We ask at which biaxial strain in the (010) plane the volume per atom of W5Mo2 (C2/m) reaches 15.72 Å³, within 0.02 Å³. We answer this with EAM calculations in LAMMPS. Calculations are available only at -2.4, -1.6, -0.8 and 0 %.

The first run, at 0 %, gives 15.88 Å³. The result to date is too high. The next step follows from the fact that stretching a crystal usually gives it more volume. Setting −1.6 % gives 15.57 Å³. A linear estimate places the target near −0.83 %. The closest available setting is −0.8 %. The run gives 15.73 Å³. The search is complete after three runs, as this result lies within the tolerance.